**Finding the strain along [100] under uniaxial stress at which YRe2SiC (Cmcm) reaches a set transverse strain**

Question: which strain along [100] under uniaxial stress gives YRe2SiC (Cmcm) a transverse strain of 0.27 %, within 0.05 %? It is answered by runs with PBEsol in GPAW 26.7.0. Results can be obtained for -1.5, -0.75, +0.75 and +1.5 %, and for no other settings.

A first calculation at +0.75 % yields -0.23 %. Here the value is too low. It is known that a crystal that is stretched in one direction usually shrinks across it, so -1.5 % is chosen next. The run gives 0.51 %. The straight line through the last two points meets the target near -0.77 %. Next, then, is -0.75 %, with 0.25 %. Since this lies within the tolerance of the target value, no further runs are needed.

For reference, here are all the runs in the sequence in which they were made.

```json
[
  {"strain (%)": 0.75, "transverse strain (%)": -0.23},
  {"strain (%)": -1.5, "transverse strain (%)": 0.51},
  {"strain (%)": -0.75, "transverse strain (%)": 0.25}
]
```